The question for ZrRu (CsCl type) is this: at which pressure does its volume per atom come to 15.74 Å³, within 0.07 Å³? Calculations with MS2 in GPAW 26.7.0 will tell us. The only settings at which we can run the calculation are 0, 5, 10 and 20 GPa.

At 0 GPa, the first calculation gives a value of 17.13 Å³. To correct a value that is too high, we use the fact that pressure lowers the volume per atom. It points to 10 GPa as the next setting, for which we find 16.34 Å³. Fitting a straight line to the last two points, we expect the target at about 17.6 GPa, so the next run is at 20 GPa, the nearest available setting. It yields 15.70 Å³. Since this is within the tolerance of the target, the search ends at this point.